### The static permittivity of CaO (rock salt) as a function of biaxial strain in the (001) plane

To pin down the biaxial strain in the (001) plane at which CaO (rock salt) had a static permittivity of 14.4, within 0.2, a series of r2SCAN+D3(BJ)-ATM runs was made in the unnamed plane-wave code. Only a fixed set of settings was available for the simulations: 0, +1, +2 and +3 %.

The initial run was made at 0 % and gave 13.7. The first run had used the setting at one end of the range, and its value came out too low. That left only settings on one side, so the next run used +1 %, which gave 14.4. This result fell within the tolerance, so no further runs were needed. In all, the search took two runs.